At which biaxial strain in the (001) plane does InAlSb2 (P-4m2) have a density of 5.003 g/cm³? A deviation of up to 0.006 g/cm³ is accepted. The search uses r2SCAN calculations run in VASP. Runs are possible only at the following settings: -2.25, -1.5, -0.75 and 0 %.

At 0 %, the first run gives 4.965 g/cm³. The current value is too low. It is known that stretching a crystal usually lowers its density. The next setting is chosen on that basis. The run uses -1.5 %. It gives 5.042 g/cm³.

A linear estimate from the last two runs gives about -0.74 %. The closest setting available is -0.75 %. The run there gives 5.003 g/cm³. This value is within the tolerance around the target of 5.003 g/cm³. The search is complete after three runs.